## Finding a crystal with a chosen density among crystals that contain silicon

This search covers 8 crystals that contain silicon. The target is a density of 9.6 g/cm³, within 0.2 g/cm³, calculated with PET-OMAD-S in UPET for one candidate at a time. The mean atomic mass is already known for each candidate and is listed below.

```
candidate     structure  mean atomic mass (u)
HfPdSi     half-Heusler                104.33
ZrNbSi2          Pmc2_1                 60.08
Ti10SiGe5          Amm2                 54.37
TaWMo2Si8         I-4m2                 65.11
TiSi2              Immm                 34.68
Si5Ge3             C2/c                 44.79
Si3N4             Fd-3m                 20.04
LaNi2Si2         I4/mmm                 62.49
```

For crystals that contain silicon, previous results indicate that the density is mostly higher where the mean atomic mass is higher. Candidates are chosen accordingly.

Starting with Si3N4, the result is 4.0 g/cm³. The result falls short of the target, so the search turns to a higher mean atomic mass. With HfPdSi, whose mean atomic mass is 104.33 u, the value is 9.6 g/cm³. This crystal fulfils the requirement. No further candidates are examined.